The change in volume per atom of Ti4Al2CN (P-3m1) should reach -4.2 %, within 0.3 %. The pressure needed for this is found from PET-OMat-S calculations in UPET. Calculations are available only at the following settings: 2.5, 5, 7.5 and 10 GPa.

The run at 5 GPa comes first and gives -3.3 %. Since the value is too high and its trend unknown, a second run is made at 2.5 GPa. It yields -1.7 %. A straight line through the two latest runs gives about 6.4 GPa. Rounded to the nearest setting, 7.5 GPa, the run yields -4.8 %. No available setting meets the target of -4.2 %. The results for the neighbouring settings 5 GPa and 7.5 GPa bracket it, but neither lies within the tolerance. The closest is 7.5 GPa, with -4.8 %. A straight line between the two results reaches the target at about 6.5 GPa.